Here is how I searched 11 crystals with the rock-salt structure for a lattice parameter a of 4.5070 Å, to within 0.0600 Å. Each candidate was calculated separately with revPBE+D3(BJ) in the unnamed code.

These are the candidates, each with its known mean atomic mass:

<table>
<tr><th>candidate</th><th>mean atomic mass (u)</th></tr>
<tr><td>ZrN</td><td>52.62</td></tr>
<tr><td>SnS</td><td>75.38</td></tr>
<tr><td>MnSe</td><td>66.95</td></tr>
<tr><td>LaTe</td><td>133.25</td></tr>
<tr><td>ScAs</td><td>59.94</td></tr>
<tr><td>LaS</td><td>85.48</td></tr>
<tr><td>NbC</td><td>52.46</td></tr>
<tr><td>LaSe</td><td>108.94</td></tr>
<tr><td>SnSb</td><td>120.23</td></tr>
<tr><td>SnSe</td><td>98.84</td></tr>
<tr><td>LaP</td><td>84.94</td></tr>
</table>

Earlier results for crystals with the rock-salt structure show that those with a higher mean atomic mass mostly have a larger lattice parameter a, so I used that to guide my choice.

I began with NbC and found a lattice parameter a of 4.4296 Å. As the last result was too low, the search moved to a higher mean atomic mass and took ZrN (52.62 u), giving 4.5437 Å. ZrN meets the target with 4.5437 Å. It took two runs.